Our target is a volume per atom of 10.616 Å³ for GaAlN2 (P3m1), within 0.020 Å³. We vary the biaxial strain in the (11-20) plane and calculate each setting with r2SCAN in the unnamed code. We restrict the search to -3, -2, -1 and 0 %, since the setup allows runs at these settings only.

At 0 %, the first calculation yields 10.895 Å³. The current value is too high, and stretching a crystal usually gives it more volume. The next run therefore uses -2 % and returns 10.607 Å³. This lies within the tolerance, and the search closes after two runs.